# Cu2IrReN6 (R-3): setting the volume per atom by pressure

We want to know at what pressure the volume per atom of Cu2IrReN6 (R-3) comes to 9.852 Å³, give or take 0.030 Å³. To find out, we run PET-OMat-S in UPET 0.3.1. You can pick from 0, 4, 8, 12 and 16 GPa, and no other settings are possible for the runs.

Our starting point is 0 GPa, with a result of 10.468 Å³.

We know that pressure lowers the volume per atom. With the current value too high, that points towards 8 GPa, and the run there gives 10.149 Å³.

From the last two runs, a linear estimate puts the target at roughly 15.4 GPa. We run at 16 GPa, as close as we can get, and obtain 9.869 Å³.

The result lies within the tolerance, which completes the search.

Below is the full list of runs, kept in the order in which they were made.

| pressure (GPa) | volume per atom (Å³) |
|---|---|
| 0 | 10.468 |
| 8 | 10.149 |
| 16 | 9.869 |